Calculations with SevenNet-0 in SevenNet are used to find a biaxial strain in the (100) plane for Ti2CoCu (P4/mmm). At that setting, the strain normal to the plane should equal 4.1 % within 0.4 %. Runs are possible at -2, -1, +1 and +2 %, and at no other setting.

The first setting is +1 %. It gives -2.0 %.

So far the result is too low. It is known that a crystal that is stretched in a plane usually gets thinner across it. The search therefore moves to -2 %. The value there is 4.1 %. This lies within the tolerance of the target, so the search ends.